Suppose we need the density of Al2Ga3As5 (I-4m2) to be 4.550 g/cm³, within 0.005 g/cm³. We find the strain along [100] under uniaxial stress that achieves this by calculating with TPSS in VASP at one setting after another. The available settings are -1.5, 0, +1.5 and +3 %. Any answer therefore has to be one of these values.

Our first calculation is at +1.5 %. The result is 4.514 g/cm³.
The result so far is too low. Since stretching a crystal usually lowers its density, the next setting should lie on the side that corrects this, so we ran -1.5 %, which gave 4.588 g/cm³.
From a linear estimate based on the last two runs, about 0.0 % should reach the target. The closest setting available is 0 %, giving 4.550 g/cm³.
The value is within the tolerance, which completes the search after three runs.